The task is to find, among 9 crystals that contain fluorine, one with a minimum direct gap of 5.167 eV ± 0.200 eV. Candidates are calculated one by one with HSE06@PBE in GPAW. All calculations start from structures relaxed with r2SCAN.

Known beforehand is the mean atomic mass of every candidate:

| candidate | mean atomic mass (u) |
|---|---|
| CsTlF3 (Fm-3m) | 78.9 |
| K3InF6 (Fm-3m) | 34.6 |
| BiOF (P4/nmm) | 81.3 |
| K2PtF4 (P4/mmm) | 49.9 |
| Rb2HgF4 (I4/mmm) | 63.9 |
| CaClF (P4/nmm) | 31.5 |
| SnPbCl2F2 (P4mm) | 72.5 |
| CsKF2 (P4/mmm) | 52.5 |
| RbKMg2F6 (Fm-3m) | 28.7 |

For crystals that contain fluorine, earlier results link mean atomic mass and minimum direct gap. A higher mean atomic mass usually comes with a smaller minimum direct gap. The next candidate is chosen on this basis.

The first candidate is CsTlF3. Its minimum direct gap comes out at 3.801 eV. That is too low. The next candidate has a lower mean atomic mass. It is SnPbCl2F2, at 72.5 u, and it gives 4.150 eV. By a straight line through the last two results, the target lies near a mean atomic mass of 53.9 u. CsKF2 comes closest among the rest (52.5 u) and gives 7.190 eV. Joining the last two results with a straight line gives a target mean atomic mass of about 65.8 u. Next is Rb2HgF4, the closest left at 63.9 u. It gives 5.306 eV. Its value meets the target of 5.167 eV. This is the crystal that was looked for.